# Locating a prescribed maximum zone-centre phonon frequency without LO shift within crystals of space group I4mm

The aim is to find, among 11 crystals of space group I4mm, one with a maximum zone-centre phonon frequency without LO shift of 179 cm⁻¹, within 20 cm⁻¹. Candidates are calculated one after the other with PET-OMat-S in UPET 0.3.1. Previous calculations provide the following bulk modulus for the candidates.

```
candidate     bulk modulus (GPa)
TiTaNb5N7                  293.2
NbWMoSi6                   192.5
Al2NiAgRu                  141.8
CoNiPd                     178.5
Ti2VCN2                    269.8
Fe2Co2Pt3                  192.5
Ti2V2Si4As3P               139.9
Cu2AuPdSn2                  93.4
Ti2Nb2VN5                  271.8
MoSiGe                     174.9
NiRhRu                     241.5
```

The search is guided by earlier results for crystals of space group I4mm, in which a higher bulk modulus mostly came with a higher maximum zone-centre phonon frequency without LO shift. The first candidate is TiTaNb5N7. Its maximum zone-centre phonon frequency without LO shift comes out as 566 cm⁻¹. Since the value is above the target, the search moves to a lower bulk modulus. Al2NiAgRu, at 141.8 GPa, yields 335 cm⁻¹. This is too high, so the next candidate has a lower bulk modulus: Cu2AuPdSn2, with 93.4 GPa. It gives 182 cm⁻¹. This crystal is the one sought, and the search stops after three runs.